Using Vashishta in LAMMPS 22 Jul 2025, the pressure is varied until the volume per atom of SiO2 (P3_221) lies within 0.20 Å³ of 11.43 Å³. Only the settings 0, 4, 8 and 16 GPa were available for the runs.

Starting at 0 GPa, the calculation gives 12.58 Å³.

The value so far is too high. Since pressure lowers the volume per atom, the next setting is 8 GPa, which gives 10.69 Å³.

According to a straight line through the two latest runs, the target should be met near 4.9 GPa. The nearest setting, 4 GPa, gives 11.51 Å³.

With this value inside the tolerance, the search stops after three runs.